## Target volume per atom: a search over crystals of space group R-3m that contain thallium

We search 11 crystals of space group R-3m that contain thallium for a volume per atom of 27.953 Å³, within 0.900 Å³. Each candidate is calculated in turn with PET-MAD-S 1.6 in UPET 0.3.1. The table below gives the known mean atomic mass for each candidate.

| candidate | mean atomic mass (u) |
|---|---|
| NaTlO2 | 64.84 |
| TlBiS2 | 119.37 |
| Na4TlBrF4 | 45.22 |
| NaTlF4 | 50.56 |
| InTl | 159.60 |
| TlBiTe2 | 167.14 |
| Tl2BrCl | 131.03 |
| TlBiSe2 | 142.83 |
| KTlO2 | 68.87 |
| Al7Tl | 49.16 |
| ScTlSe2 | 101.82 |

The choice is guided by earlier results for crystals of space group R-3m that contain thallium. In these, the volume per atom is mostly larger where the mean atomic mass is higher.

The search begins with Na4TlBrF4. The calculated volume per atom is 16.401 Å³. To bring the value up, a crystal with a higher mean atomic mass is chosen. This is ScTlSe2 (101.82 u), which gives 26.206 Å³. A linear estimate from the last two results gives a mean atomic mass of about 111.90 u. The closest remaining candidate is TlBiS2 (119.37 u), which gives 27.363 Å³. This meets the target of 27.953 Å³. The search ends here.